For NaBiS2 (R-3m), the aim was to find the biaxial strain in the (0001) plane at which the mean nearest-neighbour distance came to 2.8287 Å, to within 0.0007 Å. This was done by calculations with PET-OMAD-S, using UPET. Only the settings -1.5, -1, -0.5 and 0 % were open to calculation.

Starting at 0 %, the calculation gave 2.8422 Å. Because stretching a crystal usually moves its atoms apart, and the value up to this point was too high, -0.5 % was taken as the next setting. It yielded 2.8375 Å. A straight line through the two most recent runs met the target at roughly -1.44 %. Since -1.5 % was the nearest available setting, it was taken next. It gave 2.8284 Å. Since the value was within the tolerance, the search concluded, having required three runs in all.

The complete record of runs, in the order in which they were made, is given in the following table.

```
strain (%)  mean nearest-neighbour distance (Å)
0                                        2.8422
-0.5                                     2.8375
-1.5                                     2.8284
```